The maximum zone-centre phonon frequency without LO shift of PbZrO3 (Amm2) is to be brought to 567.43 cm⁻¹, within 2.00 cm⁻¹, by choice of the pressure. Runs at several settings are calculated with PBEsol in Quantum ESPRESSO 7.5. Runs can be performed at the following settings only: 0, 1.5, 3 and 6 GPa.

The search is started at 0 GPa, where 555.50 cm⁻¹ results. Too low a value was returned by the first run, made at an extreme setting. This left settings on a single side, of which 1.5 GPa was taken next. It gave 567.03 cm⁻¹. The result lies close enough to the target, and no further runs are needed. In total, two runs were made.